# Locating a specified band gap among sheets that contain tin

Objective: identify which of 13 sheets that contain tin has a band gap of 1.164 eV, within 0.080 eV. The band gap is calculated with r2SCAN in GPAW, one candidate at a time. Mean nearest-neighbour distance for each candidate, from earlier calculations:

| candidate | mean nearest-neighbour distance (Å) |
|---|---|
| Pt2SnTe4S2 | 2.553 |
| Pt2SnTe6 | 2.714 |
| GeSn2Te6 | 2.877 |
| GeSnTeSe | 2.676 |
| Pt2SnS6 | 2.408 |
| HfSn3S8 | 2.561 |
| Pt2SnSe4S2 | 2.468 |
| PtSnTe4 | 2.740 |
| SnI2 | 3.204 |
| Pt2SnSe6 | 2.532 |
| SiSn2Te4Se2 | 2.698 |
| Pt2SnTe2Se2S2 | 2.508 |
| MoSnTe4 | 2.825 |

Guide for sheets that contain tin: a larger mean nearest-neighbour distance mostly means a smaller band gap, according to earlier results.

The first candidate is Pt2SnSe6, with a band gap of 1.258 eV.

Since the value exceeds the target, HfSn3S8 is chosen next for its larger mean nearest-neighbour distance of 2.561 Å. Result: 1.192 eV.

This is the crystal sought, and the search ends.